**Tuning the transverse strain of NbCo4W (F-43m) through the strain along [001] under uniaxial stress**

To find the strain along [001] under uniaxial stress at which NbCo4W (F-43m) attains a transverse strain of -0.569 %, within 0.100 %, we performed a series of PBEsol calculations with VASP. Since runs are possible only at -3, -1.5, +1.5 and +3 %, the answer is restricted to these values.

We began at -3 %, where the calculation yields 1.003 %. It is known that a crystal that is stretched in one direction usually shrinks across it. As the current result was too high, this pointed to -1.5 % as the next setting, and the run there gave 0.484 %.

Drawing a straight line through the last two points suggests that the target is reached at roughly +1.5 %. At the nearest available setting, +1.5 %, the calculation yields -0.504 %. This is close enough to the target of -0.569 % to fall within the tolerance, which ended the search.